The band gap of Al2GaInP4 (Pm) is to be brought to 1.14 eV, within 0.01 eV, by varying the shear strain between [001] and [100]. Each run is an LDA calculation in ABINIT 10.8.3. The accessible settings are limited to 0, +2.25, +4.5 and +6.75 %.

A first run at 0 % yields 1.21 eV. An extreme setting was tried first, and its value is too high. The search therefore moves to the remaining side, starting with +4.5 %, which yields 1.17 eV.

A straight line through the last two runs reaches the target at about +7.9 %. The nearest available setting is +6.75 %, which gives 1.13 eV. This matches the target of 1.14 eV within the tolerance, so the search ends after three runs.